## Lattice parameter a of CoRuSi4 (R-3m) as a function of pressure

The pressure at which the lattice parameter a of CoRuSi4 (R-3m) equals 3.744 Å, to within 0.005 Å, is found by calculations in UPET with PET-OMat-S. Only the following settings are available for calculation: 0, 3, 6 and 12 GPa.

First run: 0 GPa, result 3.794 Å.
With the value too high, the next setting is chosen on the side indicated by physics: pressure usually shortens the lattice parameters. This gives 6 GPa, with the result 3.743 Å.
This meets the target 3.744 Å within the tolerance. The search ends, having taken two runs.